Searching crystals that contain boron for a chosen band gap

We look for a crystal among 10 crystals that contain boron with a band gap of 5.3 eV, to within 0.1 eV. Each candidate is calculated separately, using SCAN in VASP 6.6.1.

Earlier calculations have already provided the mean nearest-neighbour distance of these candidates. They are listed here.

| candidate | mean nearest-neighbour distance (Å) |
|---|---|
| NiB (Cmcm) | 1.926 |
| BP (zinc blende) | 1.959 |
| TaB2 (P6/mmm) | 1.992 |
| AlBSb2 (R3m) | 2.393 |
| ScB2 (P6/mmm) | 2.048 |
| KB3H3 (Fm-3m) | 1.471 |
| InBPN (R3m) | 1.813 |
| Al2BAsP2 (I-4m2) | 2.233 |
| InBN2 (P-6m2) | 1.945 |
| AlBN2 (P-4m2) | 1.693 |

To choose the next candidate, the workflow relies on earlier results for crystals that contain boron: in these, a larger mean nearest-neighbour distance mostly comes with a smaller band gap.

The search begins with AlBSb2, whose band gap is 0.0 eV. Too low, so we choose a smaller mean nearest-neighbour distance. The next candidate is AlBN2 (1.693 Å), which gives 3.6 eV. Since the value is too low, we pick KB3H3, whose mean nearest-neighbour distance is smaller at 1.471 Å. The calculation gives 5.3 eV. This crystal therefore meets the target of 5.3 eV, and the search is complete after three runs.